In this part I wanted to find out at which share of S replaced by Se the density of AgGaS2 (I-42d) reaches 5.42 g/cm³, within 0.05 g/cm³. To answer this I ran calculations with LDA in CP2K 2026.2. I could only run the calculations at 0, 25, 50, 75 and 100 %.

For a starting point I chose 100 %. This gave 5.86 g/cm³. The starting setting was already at the limit of the range, and the value was too high, so only one direction was left to search. The run with 75 % gave 5.68 g/cm³. From a linear estimate based on the last two runs, the target should be at about 39 %. I ran the closest available setting, 50 %, and got 5.44 g/cm³. That is close enough to the target of 5.42 g/cm³, and the search ended after three runs.